Calculations with PBE in GPAW are used to find at which biaxial strain in the (0001) plane the band gap of AlBAs2 (R3m) comes to 0.317 eV, within 0.010 eV. The available settings are -2.25, -1.5, -0.75 and 0 %. No other settings can be run.

First run: 0 %, giving 0.447 eV. The starting setting was at the edge of the range, and its value is too high. So the search can only move one way. Next is -1.5 %, with a result of 0.324 eV. The target is met within the tolerance, and the search is complete.